For Ba2TiSnO6 (P4/mmm), the lattice parameter a should come to 5.608 Å, within 0.008 Å. Calculations with CHGNet 0.3.0+D3(BJ) in the chgnet package determine the pressure needed. Calculations are available only at the following settings: 0, 4, 8 and 16 GPa.

At 0 GPa, the result is 5.757 Å. So far the result is too high. It is known that pressure usually shortens the lattice parameters. The search therefore continues with 4 GPa and obtains 5.713 Å. Drawing a straight line through the last two results puts the target near 13.5 GPa. At the nearest setting, 16 GPa, the result is 5.604 Å. The result is close enough to the target of 5.608 Å, and the search stops here.